## CaLiAlAg (F-43m): matching a target mean nearest-neighbour distance by varying the pressure

The question was at which pressure the mean nearest-neighbour distance of CaLiAlAg (F-43m) reached 2.84 Å, within 0.01 Å. We answered it with PBEsol calculations in VASP 6.6.1. Runs were possible only at 0, 2.5, 5, 7.5 and 10 GPa.

A first run at 10 GPa came out at 2.78 Å.

So far the result was too low. It is known that pressure usually brings the atoms closer together. That pointed to 5 GPa as the next setting. The run gave 2.84 Å.

This lay within the tolerance of the target, so we stopped.